**Pressure and the minimum direct gap of WS2 (P6_3/mmc)**

At which pressure does the minimum direct gap of WS2 (P6_3/mmc) reach 1.918 eV, within 0.008 eV? Calculations with r2SCAN+D3(BJ) in VASP answer this. Only the settings 0, 2, 4 and 6 GPa are available for runs.

We start at 0 GPa. The result is 1.896 eV. The search started from an extreme setting. That run gave a value that was too low. All remaining settings therefore lie on one side. The next choice was 2 GPa, which gave 1.934 eV. The search ends without a match. The settings 0 GPa and 2 GPa are neighbours, and the target of 1.918 eV lies between their results. Neither result is within the tolerance. The closest is 2 GPa, with 1.934 eV. A straight line between the two results reaches the target at about 1.2 GPa.